The aim is to find the biaxial strain in the (0001) plane at which the in-plane stress of ZrCo6SiGe5 (P6mm) reaches -6.687 GPa, within 1.000 GPa, using MACE-MPA-0 calculations in MACE. The available settings are -3, -1.5, +1.5 and +3 %, and runs at settings in between are not possible.

The first run, at -3 %, gives -13.714 GPa. At present the value is too low. Physics tells us that more stretching needs more tensile stress, so +1.5 % comes next. Its result is 5.062 GPa.

Following a linear estimate from the last two results, the target lies near -1.3 %, so the next run is at -1.5 %. It gives -6.169 GPa. The search is complete after three runs, since the value meets the tolerance.